# Finding the share of Mg replaced by Sn that gives Mg3ZnO4 (Cmmm) the wanted volume per atom

I need the share of Mg replaced by Sn at which Mg3ZnO4 (Cmmm) has a volume per atom of 14.305 Å³, with a tolerance of 0.200 Å³. To find it I ran r2SCAN calculations in VASP 6.6.1 at several settings. Runs are available only at 0, 33.3, 66.7 and 100 %.

At 0 % the result is 9.370 Å³. I began at one end of the available settings. The value was too low, so the only settings left to try were on one side, and I continued with 33.3 %. It gave 11.401 Å³. The straight line through the last two results meets the target at about 81 %. At 66.7 %, the closest setting, the result is 13.708 Å³. Closer, but still short of the target. Going further, to 100 %, gives 14.222 Å³. That is within tolerance, so I stopped there.

The complete run log, in order of execution, is as follows.

```
share replaced (%)	volume per atom (Å³)
0	9.370
33.3	11.401
66.7	13.708
100	14.222
```